**Finding the biaxial strain in its plane that gives GaIn5Te4Se2 (single layer) the right mean nearest-neighbour distance**

At what biaxial strain in its plane does GaIn5Te4Se2 (single layer) arrive at a mean nearest-neighbour distance of 2.694 Å, give or take 0.002 Å? The search below answers this with PBEsol calculations in GPAW. Runs are available at 0, +1, +2 and +3 % and at no other settings.

Starting at +1 %, the calculation returns 2.684 Å.

It is known that stretching a crystal usually moves its atoms apart. Since the value found so far is too low, the search shifts accordingly to +2 %, where the result is 2.691 Å.

Since the last step was on course but too small, the next run is placed further along, at +3 %, and yields 2.699 Å.

In the end no setting hits the mark. The neighbouring settings +2 % and +3 % give results that bracket the target of 2.694 Å, yet neither falls within the tolerance. The closer of the two is +2 %, at 2.691 Å, and a straight line between the two results would reach the target at roughly +2.4 %.